**Search for the biaxial strain in the (0001) plane at which Al2O3 (R-3c) reaches a given minimum optical phonon frequency**

For Al2O3 (R-3c), the biaxial strain in the (0001) plane is varied until the minimum optical phonon frequency comes to 297 cm⁻¹ within 1 cm⁻¹. Runs use Quantum ESPRESSO 7.5 with PBE. Only the settings -3.6, -2.4, -1.2 and 0 % are available for runs.

A first run at 0 % yields 283 cm⁻¹.

The first run used an end of the available range and gave a value below the target. Only settings on one side remain, so -2.4 % is run next. It gives 297 cm⁻¹.

With this result inside the tolerance, the search for 297 cm⁻¹ is complete.